Using PBEsol in the unnamed plane-wave code, the longitudinal speed of sound is calculated for one candidate after another, in order to find which of 13 crystals that contain tungsten reaches 6.075 km/s within 0.050 km/s.

The table below lists the mean nearest-neighbour distance of each candidate, as obtained in earlier calculations.

```json
[
  {"candidate": "Ti2VWSi4 (Pmm2)", "mean nearest-neighbour distance (Å)": 2.5604},
  {"candidate": "TiWC (P3m1)", "mean nearest-neighbour distance (Å)": 2.1025},
  {"candidate": "TaW2N3 (P-6m2)", "mean nearest-neighbour distance (Å)": 2.1880},
  {"candidate": "TaWMoP3 (P-6)", "mean nearest-neighbour distance (Å)": 2.4571},
  {"candidate": "AlWC2 (P3m1)", "mean nearest-neighbour distance (Å)": 1.9709},
  {"candidate": "InWO4 (Cmmm)", "mean nearest-neighbour distance (Å)": 1.9772},
  {"candidate": "TaWSi2C4 (P3m1)", "mean nearest-neighbour distance (Å)": 1.9412},
  {"candidate": "HfAl2W3C2 (P3m1)", "mean nearest-neighbour distance (Å)": 2.2883},
  {"candidate": "TaWMo2N2 (P4mm)", "mean nearest-neighbour distance (Å)": 2.1431},
  {"candidate": "WSiC2 (P6_3mc)", "mean nearest-neighbour distance (Å)": 1.9271},
  {"candidate": "Nb2W3 (R-3m)", "mean nearest-neighbour distance (Å)": 2.7435},
  {"candidate": "TiWN (P3m1)", "mean nearest-neighbour distance (Å)": 2.0726},
  {"candidate": "Nb3W5 (Im-3m)", "mean nearest-neighbour distance (Å)": 2.7649}
]
```

The choice is guided by earlier results for crystals that contain tungsten: where the mean nearest-neighbour distance is larger, the longitudinal speed of sound mostly takes a smaller value.

The first candidate is TaWMoP3, whose longitudinal speed of sound comes out as 6.377 km/s. Since the value is too high, a candidate with a larger mean nearest-neighbour distance is chosen, namely Ti2VWSi4 (2.5604 Å). The calculation gives 6.106 km/s. This crystal therefore satisfies the condition, and the search ends after two runs.